Search among 11 crystals that contain aluminium for a shear modulus of 24.4 GPa, within 5.0 GPa. Each shear modulus is calculated separately, with PET-MAD-S 1.6+D3(BJ) in UPET. Below is the mean nearest-neighbour distance for each candidate, taken from earlier calculations.

```
candidate	structure	mean nearest-neighbour distance (Å)
AlInSbAs	P3m1	2.55
ScAlGa2Se6	R3	2.52
AlGaInN3	P3m1	1.94
VAlC2	R3m	1.89
NbAlAs2Br2	Pm	2.50
AlGa4Sb3AsP	P1	2.49
AlGa3P2N2	Cm	2.04
Al2GaIn9Te3Se9	P31m	2.63
Sc3AlIn2N6	Cm	2.17
Sc4AlGaN6	Pmmn	2.13
Al2AsPSe4S4	P-4	2.20
```

The choice rests on earlier results for crystals that contain aluminium. In these, the shear modulus mostly falls as the mean nearest-neighbour distance rises.

Sc4AlGaN6 is calculated first. It gives 155.9 GPa.

Since the result is too high, the next candidate has a larger mean nearest-neighbour distance. This is Al2GaIn9Te3Se9, with 2.63 Å. Its result: 16.1 GPa.

A straight line through the last two results puts the target at a mean nearest-neighbour distance of about 2.60 Å. Of the candidates left, AlInSbAs comes nearest, at 2.55 Å. It gives 25.7 GPa.

The tolerance is met, so this is the crystal we wanted.